Finding the right strain along [110] under uniaxial stress for a chosen density in V5SiB2 (I4/mcm)

We want the strain along [110] under uniaxial stress at which V5SiB2 (I4/mcm) has a density of 5.661 g/cm³, to within 0.005 g/cm³, and we find it with r2SCAN calculations in VASP. Only 0, +1, +2 and +3 % are available as settings for the runs.

A first calculation at 0 % yields 5.696 g/cm³.

With the current value too high, we can use a simple physical fact. Stretching a crystal usually lowers its density. Following this, the search moves to +2 % and obtains 5.631 g/cm³.

A linear estimate from the last two runs points to about +1.1 %. The nearest setting we can use is +1 %, and it gives 5.664 g/cm³.

This is close enough to the target of 5.661 g/cm³, and the search stops.